# A search of crystals of space group F-43m for a given band gap

Which of 9 crystals of space group F-43m reaches a band gap of 2.975 eV, within 0.100 eV? Candidates are calculated one after another with PBE in ABINIT. The mean nearest-neighbour distance of each candidate is known from earlier calculations and is listed below.

| candidate | mean nearest-neighbour distance (Å) |
|---|---|
| LiMgAuSn | 2.90 |
| Al5AgSe8 | 2.51 |
| AlNiCu2 | 2.50 |
| LiMgPdSn | 2.82 |
| SrMgTaAlO6 | 2.07 |
| CsKSnCl6 | 2.75 |
| BaSrHfTiO6 | 2.17 |
| Mg4SiSnO8 | 1.89 |
| TlO4F | 2.13 |

Earlier results for crystals of space group F-43m mostly pair a larger mean nearest-neighbour distance with a smaller band gap. The next candidate is chosen on that basis.

First run: SrMgTaAlO6, giving 1.971 eV. The result is below target. Next is Mg4SiSnO8, with a smaller mean nearest-neighbour distance of 1.89 Å, giving 3.002 eV. The target is met within the tolerance, and this crystal ends the search.